Which of 8 crystals of space group C2 has a formation energy of -1.4514 eV/atom, within 0.0900 eV/atom? The formation energy is calculated with SevenNet-l3i5 in SevenNet 0.13.0, one candidate at a time.

We begin from earlier calculations, which give the following mean nearest-neighbour distance for the candidates.

| candidate | mean nearest-neighbour distance (Å) |
|---|---|
| Ta3Si2Ge4 | 2.6082 |
| Au2AsPO8 | 1.7084 |
| TiSn3Se2S6 | 2.5377 |
| MgHfTa2O8 | 1.9526 |
| AlInHgSe2S2 | 2.4075 |
| HfSi3O8 | 1.6535 |
| K6TaNbO16 | 1.8613 |
| Al3BiAs2O12 | 1.7496 |

For crystals of space group C2, earlier results show that mean nearest-neighbour distance and formation energy mostly rise together: a larger mean nearest-neighbour distance usually means a higher formation energy. The choice follows from this.

First, Al3BiAs2O12 is calculated. The result is -1.8061 eV/atom.

The value falls short of the target, which points to a crystal with a larger mean nearest-neighbour distance. K6TaNbO16 has 1.8613 Å, and its calculation gives -1.4145 eV/atom.

This is the crystal we were looking for, so the search ends here.